Here's the question: at which pressure does the density of SrAl2SnO6 (I-42m) reach 5.91 g/cm³, to within 0.01 g/cm³? We answer it with r2SCAN calculations in VASP 6.6.1. Before guessing, remember that the setting can only be 0, 2, 4 and 6 GPa, because those are the runs we are able to do.

Our first run is at 4 GPa, and it returns 5.85 g/cm³.

With the value too low, and given that pressure raises the density, the next setting to try is 6 GPa. It gives 5.91 g/cm³. That is within the tolerance, so we stop.